Which pressure gives NaCl (rock salt) the change in volume per atom I want

This page records a search for the pressure that brings the change in volume per atom of NaCl (rock salt) to −8.381 % (tolerance 0.400 %), using r2SCAN in VASP. The only settings available for runs are 1, 2, 3 and 4 GPa.

Starting at 2 GPa, I get −6.089 %.

That is too high, and one run does not show which way to go, so I tried 3 GPa. It gives −8.421 %.

That is close enough to −8.381 %, so I ended the search here.

An interpolation between the runs puts exactly −8.381 % at about 2.98 GPa.